The task is to find, among 15 crystals of space group P3m1, one whose minimum direct gap is 3.2 eV to within 0.1 eV. Each candidate is calculated separately with WC in Quantum ESPRESSO. The crystal structures were relaxed beforehand with PBEsol. For all candidates, the mean atomic mass is known in advance:

```
candidate  mean atomic mass (u)
SrZrCO                       52
ScBiO3                       60
ScAlN2                       25
YScO3                        36
YGaO3                        41
MgZn3O4                      36
SrSnCO                       59
Zn4TeSe2S                    72
YInO3                        50
HgSnS2                       96
ScAlO3                       24
Y2AlInN4                     47
GaAl3N4                      26
CdZnS2                       60
YSc2Ga3N6                    39
```

For crystals of space group P3m1, earlier results show that mean atomic mass and minimum direct gap mostly move in opposite directions: a higher mean atomic mass usually means a smaller minimum direct gap. The choice follows from this.

Our first choice is ScBiO3, and its minimum direct gap is 1.3 eV. The value falls short of the target, which points to a crystal with a lower mean atomic mass. GaAl3N4 has 26 u, and its calculation gives 3.2 eV. No further crystals need to be checked, since this one is within the tolerance of the target.